## Search over pressure for the isotopically pure lattice thermal conductivity at 300 K of AlAs (zinc blende)

At which pressure does AlAs (zinc blende) have an isotopically pure lattice thermal conductivity at 300 K of 76.0 W/(m K)? Tolerance 0.1 W/(m K). Runs use PET-OMat-S in UPET 0.3.1. Settings are limited to 0, 1, 2 and 3 GPa. Other values cannot be run.

First calculation at 2 GPa gives 75.1 W/(m K). Too low. One run does not show which way to go. Second run at 1 GPa: 74.3 W/(m K). A line through the last two points hits the target near 3.1 GPa. Closest option is 3 GPa. Got 76.0 W/(m K). This meets the target of 76.0 W/(m K). Done after three runs.

All runs so far, in the order they were made:

\begin{tabular}{lr}
\hline
pressure (GPa) & lattice thermal conductivity at 300 K, single isotopes (W/(m K)) \\
\hline
2 & 75.1 \\
1 & 74.3 \\
3 & 76.0 \\
\hline
\end{tabular}